Of 8 crystals that contain niobium, one is sought whose net spin moment per atom is 0.338 μB, within 0.008 μB. Runs use LDA in GPAW 26.7.0, one candidate after another. Relaxation of the structures was done first, with PBE+D3(BJ).

From earlier calculations, the candidates have the following values of density of states near the Fermi level.

```
candidate   structure  DOS within 0.2 eV of the Fermi level (states/eV per atom)
NbReSe2S2        P3m1                                                      0.745
HfNbVS6          P3m1                                                      0.454
NbMnS4          P-6m2                                                      0.709
NbReSe3S         P3m1                                                      0.766
NbFeTe3        P2_1/m                                                      0.509
NbReTe2Se2       P3m1                                                      0.796
NbVSe4          P-6m2                                                      0.783
NbFeS4          P-6m2                                                      0.716
```

For crystals that contain niobium, earlier results link a higher density of states near the Fermi level with a smaller net spin moment per atom in most cases. That trend steers the choice of candidate.

NbFeS4 is calculated first and gives 0.203 μB. Below the target, so the search moves to a lower density of states near the Fermi level. NbFeTe3, with 0.509 states/eV per atom, gives 0.339 μB. NbFeTe3 gives 0.339 μB, close enough to 0.338 μB, after two runs in all.